What biaxial strain in the (0001) plane brings the minimum direct gap of SiC (wurtzite) to 3.90 eV? We accept anything within 0.03 eV and find it with WC calculations in FLEUR MaX-R8.1. The crystal structures were relaxed beforehand with PBEsol, and these calculations start from those structures. The list of possible settings is short: -1.5, 0, +1.5 and +3 %. Nothing outside that list can be run.

At +3 %, our first calculation comes out at 3.48 eV. Since the first run sat at one end of the range and its value was already too low, there is only one direction left to go. So we move to +1.5 %, which gives 3.69 eV.

From the last two runs, a linear estimate says about 0.0 %. We go to 0 %, as close as we can get, and the result is 3.88 eV. This result is close enough to the target of 3.90 eV, which ends the search.